# A target volume per atom among crystals of space group P6_3mc that contain oxygen

The question: which of 11 crystals of space group P6_3mc that contain oxygen has a volume per atom of 22.7 Å³, within 0.5 Å³? We calculate the volume per atom with rigid-ion Morse in LAMMPS, one candidate at a time.

Each candidate's mean atomic mass is known in advance, and the table lists it.

```
candidate,mean atomic mass (u)
SnSiO4,35
TiSnO4,38
Zn2Sn3O8,47
TiSiO4,23
Mg2SiO4,20
Mg2Ti3O8,25
MgZn2O3,34
Mg2Ge3O8,30
TiGeO4,31
ZrSiO4,31
Mg2ZnO3,27
```

We can use a trend from earlier results. For crystals of space group P6_3mc that contain oxygen, the volume per atom is mostly larger where the mean atomic mass is higher.

The first candidate, Mg2SiO4, comes out at 11.1 Å³.

Since the result is below the target, we pick MgZn2O3, with a higher mean atomic mass of 34 u. Result: 11.8 Å³.

Below the target, so we choose TiSnO4, whose mean atomic mass of 38 u is higher, and obtain 26.0 Å³.

A linear estimate from the last two results points to a mean atomic mass of roughly 37 u. The closest remaining candidate is SnSiO4, at 35 u, which gives 22.5 Å³.

That matches 22.7 Å³ within the tolerance, so this crystal is our answer.